At which shear strain between [001] and [110] does the mean nearest-neighbour distance of SiO2 (rutile) come to 1.748 Å, to within 0.001 Å? We answer this question with LDA calculations in GPAW. Runs may be carried out at 0, +2.25, +4.5 and +6.75 %, and at no other settings.

Starting at 0 %, we obtain 1.763 Å. The first run was made at the extreme setting, and the value obtained is too high. Only settings on one side remain, so +4.5 % is taken next. It gives 1.748 Å. This agrees with the target within the tolerance, and the search concludes.